## Tuning the mean nearest-neighbour distance of NaLiMg2F6 (Amm2) by pressure

We run VASP with PBEsol at several values of the pressure until the mean nearest-neighbour distance of NaLiMg2F6 (Amm2) lies within 0.0020 Å of 1.9979 Å. The setup permits runs at 0, 2.5, 5 and 10 GPa. No intermediate or further settings enter the calculation.

We start at 0 GPa and obtain 2.0099 Å. So far the value is too high. We know that pressure usually brings the atoms closer together. The next run therefore uses 2.5 GPa and returns 1.9976 Å. That meets the tolerance, so no further run is needed.